**Search over biaxial strain in the (001) plane for a wanted volume per atom in Ti2NbVO8 (Cm)**

Which biaxial strain in the (001) plane brings the volume per atom of Ti2NbVO8 (Cm) to 12.50 Å³ within 0.03 Å³? PBEsol runs in VASP 6.6.1 decide it. Choice of setting is restricted to -2, -1, 0, +1 and +2 %.

First run at 0 %: 12.18 Å³.

The result so far is too low, and stretching a crystal usually gives it more volume. +2 % is therefore next and gives 12.50 Å³. This lies within tolerance. No further runs are needed.